# Co2NiCu2 (R3m): biaxial strain in the (0001) plane required for a given mean nearest-neighbour distance

We look for the biaxial strain in the (0001) plane at which Co2NiCu2 (R3m) has a mean nearest-neighbour distance of 2.505 Å, within 0.001 Å. The runs use EAM in LAMMPS. The set of settings for which results can be obtained is limited to -1.5, -1, -0.5 and 0 %.

At -0.5 %, the first run yields 2.501 Å. With the value too low, the next setting is chosen on the side indicated by physics: stretching a crystal usually moves its atoms apart. This gives 0 %, with the result 2.506 Å. The result lies within the tolerance, and the search stops here, after two runs. Interpolation between the runs gives about -0.100 % for exactly 2.505 Å.